The question is at what biaxial strain in the (100) plane the density of NbAlPb2O6 (P4/mmm) equals 8.26 g/cm³, give or take 0.02 g/cm³. Each run is a PBE calculation in VASP. Keep in mind that runs are restricted to -1, 0, +1 and +2 %.

At 0 %, the result is 8.36 g/cm³. We are too high at the moment. Since stretching a crystal usually lowers its density, +1 % is the sensible next step. It comes out at 8.25 g/cm³. Good enough. The search is finished. For exactly 8.26 g/cm³, interpolation between the runs gives roughly +0.91 %.